### Finding the pressure that gives Ni4Si3Ge (Pm) the wanted mean nearest-neighbour distance

At which pressure does the mean nearest-neighbour distance of Ni4Si3Ge (Pm) reach 2.2598 Å, within 0.0020 Å? I answer this question with PBE calculations in CP2K 2026.2. I can only run the calculation at the following settings: 0, 4, 8 and 16 GPa.

A run at 4 GPa comes first, and it yields 2.2929 Å. My result is too high at this point. Since pressure usually brings the atoms closer together, the next setting should be 16 GPa. It gives 2.2595 Å. This result lies within the tolerance of the target value, so no further run is needed. An interpolation between the runs suggests that exactly 2.2598 Å corresponds to about 15.89 GPa.